The question addressed here is which of 13 crystals that contain mercury has a transverse speed of sound of 1.910 km/s, within 0.020 km/s. The transverse speed of sound is calculated for one candidate at a time with SevenNet-l3i5 in SevenNet. Previous calculations have established the mean nearest-neighbour distance of each candidate, and these values are summarized in the table.

| candidate | mean nearest-neighbour distance (Å) |
|---|---|
| ZnHgSe2 (P3m1) | 2.56 |
| ZnCd4HgTe3Se3 (Cm) | 2.70 |
| La2HgSnO6 (R-3) | 2.19 |
| Zn2CdHg3Se6 (P3m1) | 2.60 |
| ZnHg4Te4Se (I-4) | 2.71 |
| Zn2CdHg3S6 (P3m1) | 2.48 |
| Be2Hg2SeS3 (P3m1) | 2.30 |
| Cu2HgSnTe4 (Aem2) | 2.66 |
| Mn2HgIr4Ge (R-3m) | 2.59 |
| Mg6CdHgF16 (C2/m) | 2.03 |
| Zn2CdHg3Te6 (P3m1) | 2.79 |
| Cd4Hg2TeSe5 (P3m1) | 2.71 |
| MgHgS2 (P-4m2) | 2.51 |

In crystals that contain mercury, a larger mean nearest-neighbour distance has usually been associated with a lower transverse speed of sound. This observation, limited to crystals that contain mercury, guides the order in which candidates are examined.

1. For ZnHgSe2, the first candidate, the transverse speed of sound is found to be 1.561 km/s.
2. Because this value is below the target, the next calculation concerns Be2Hg2SeS3, whose mean nearest-neighbour distance is smaller, at 2.30 Å. It returns 1.901 km/s.

This crystal is therefore the one sought, and the search concludes.